## Adjusting the thickness of a film with (110) faces to give CdTe (zinc blende) a chosen band gap

Here I looked for the thickness of a film with (110) faces that gives CdTe (zinc blende) a band gap of 1.9 eV, allowing a deviation of 0.1 eV. All runs used LDA in VASP 6.6.1. Since the calculations can only be done at 4.5, 6.8, 9.1 and 11.4 Å, the question really comes down to which of these settings gets closest.

At 9.1 Å, the starting point, the result is 1.4 eV. The value is too low, but a single run cannot show which way the setting should change. A second run at 11.4 Å gives 1.3 eV.

That step went the wrong way, so the next run is at 6.8 Å, on the other side. It gives 1.5 eV. The direction was right and the step too small, so the next run goes further, to 4.5 Å, with the result 1.9 eV. Since this is within the tolerance, the search is finished, with four runs in total.